I looked for the biaxial strain in the (0001) plane that brings the in-plane stress of TaSiC2 (P3m1) to 6.2 GPa, within 0.7 GPa, using r2SCAN in VASP 6.6.1 and trying one setting after another. I should add that I can only run the calculations at -1.6, -0.8, +0.8 and +1.6 % and at nothing in between.

The first run, at +0.8 %, gave 3.4 GPa.

The value so far was too low, and since more stretching needs more tensile stress, the next setting had to lie on the side that corrects this. I chose +1.6 %, which gave 6.5 GPa.

Since this lies within the tolerance, the search was complete after two runs.

Exactly 6.2 GPa would lie at about +1.523 %, going by an interpolation between the runs.